We search 9 crystals that contain arsenic for one with a band gap of 0.56 eV (to within 0.07 eV), calculating candidates one by one with HSEsol in VASP. Structural relaxation was done separately, with PBE. The candidates and their known mean atomic mass are as follows.

<table>
<tr><th>candidate</th><th>structure</th><th>mean atomic mass (u)</th></tr>
<tr><td>B2SbAs</td><td>P3m1</td><td>54.6</td></tr>
<tr><td>In3SbAs2</td><td>I-4m2</td><td>102.7</td></tr>
<tr><td>Al2AsP</td><td>P-4m2</td><td>40.0</td></tr>
<tr><td>Al3SbAsP</td><td>Cm</td><td>51.4</td></tr>
<tr><td>Ga3As2P</td><td>I-4m2</td><td>65.0</td></tr>
<tr><td>AlInAsP</td><td>P3m1</td><td>61.9</td></tr>
<tr><td>In6SbAsP4</td><td>C2</td><td>84.1</td></tr>
<tr><td>GaInSbAs</td><td>R3m</td><td>95.3</td></tr>
<tr><td>Au2AsPO8</td><td>C2</td><td>52.3</td></tr>
</table>

In earlier results for crystals that contain arsenic, candidates with a higher mean atomic mass were mostly those with a smaller band gap. This informs which one we try next. We start with GaInSbAs, which gives 0.18 eV. Since the value falls short, we try In6SbAsP4, whose mean atomic mass is lower at 84.1 u. It gives 0.60 eV. This is the crystal we were after, which completes the search.